Mean nearest-neighbour distance of C (P6_3/mmc) as a function of strain along [0001] under uniaxial stress

At what strain along [0001] under uniaxial stress does the mean nearest-neighbour distance of C (P6_3/mmc) come to 1.5385 Å, within 0.0004 Å? Calculations with PBEsol in VASP answer this. The computed data cover only the settings -0.8, 0, +0.8 and +1.6 %.

Run one, at +1.6 %, gives 1.5398 Å.

It is known that stretching a crystal usually moves its atoms apart. As the value obtained so far is too high, +0.8 % is chosen next and yields 1.5387 Å. As this lies within the tolerance, no further runs are needed. The search took two runs.